We are looking for a crystal with a maximum atomic spin moment of 1.25 μB, give or take 0.04 μB, among 8 sheets that contain vanadium. Each candidate is calculated in turn with LDA (VWN), using FLEUR. The geometries used here come from an earlier relaxation with PBE+D3(BJ).

The table below gives the density of states near the Fermi level of every candidate, taken from earlier calculations.

| candidate | form | DOS within 0.2 eV of the Fermi level (states/eV per atom) |
|---|---|---|
| TaVTe4 | single layer | 0.66 |
| VTe2 | single layer | 0.85 |
| VAsBr | 2 layers | 1.03 |
| TiVTe4 | single layer | 0.70 |
| HfVS4 | 2 layers | 0.55 |
| VSe2 | 4 layers | 0.77 |
| HfVTe4 | 2 layers | 0.58 |
| TiVS4 | 2 layers | 0.60 |

Among sheets that contain vanadium, a higher density of states near the Fermi level has mostly gone with a smaller maximum atomic spin moment in earlier results. The search uses this as a guide.

Starting with TaVTe4: 0.98 μB. That is too low, so a crystal with a lower density of states near the Fermi level is next: HfVTe4, whose density of states near the Fermi level is 0.58 states/eV per atom. It gives 1.22 μB. That matches the target of 1.25 μB. Search closed after two runs.